# Screening crystals that contain zinc by mean nearest-neighbour distance

Suppose we need a mean nearest-neighbour distance of 2.398 Å, within 0.020 Å, and have 11 crystals that contain zinc to choose from. Using PET-MAD-S 1.6 in UPET, we calculate the mean nearest-neighbour distance of one candidate after another.

This table lists the known mean atomic mass of each candidate.

```
candidate       structure  mean atomic mass (u)
Zn2Au              I4/mmm                 109.2
ZnSiSbP              Pmm2                  61.5
ZnHg4Se5            I-4m2                 126.3
Zn3PbTe2Se2           R3m                 102.1
ZnCdSnO4             Imma                  51.5
LaZn2                Imma                  89.9
Zn2InCd3Pt2          I4mm                 121.6
CaZnCdSb2            P3m1                  92.3
Zn3Al3SbAs2Se3         Cm                  65.5
Zn4SeS3             P-43m                  54.6
MgZn3Pb2S6         P4/mmm                  68.9
```

We can use a trend from earlier results: in crystals that contain zinc, a higher mean atomic mass usually comes with a larger mean nearest-neighbour distance.

1. The calculation for ZnCdSnO4, the first candidate, gives 2.053 Å.
2. Since the value is too low, the next candidate has a higher mean atomic mass: LaZn2 with 89.9 u, giving 2.776 Å.
3. Draw a straight line through the last two results: it reaches the target at a mean atomic mass of about 69.8 u. Among those left, MgZn3Pb2S6 with 68.9 u is nearest. Its result is 2.527 Å.
4. From the last two results, a linear estimate gives a mean atomic mass of about 58.0 u. We take Zn4SeS3, the nearest remaining crystal at 54.6 u, and get 2.356 Å.
5. A linear estimate from the last two results points to a mean atomic mass near 58.1 u. The closest remaining candidate is ZnSiSbP, at 61.5 u, which gives 2.400 Å.

So this is the crystal we wanted, found after five runs.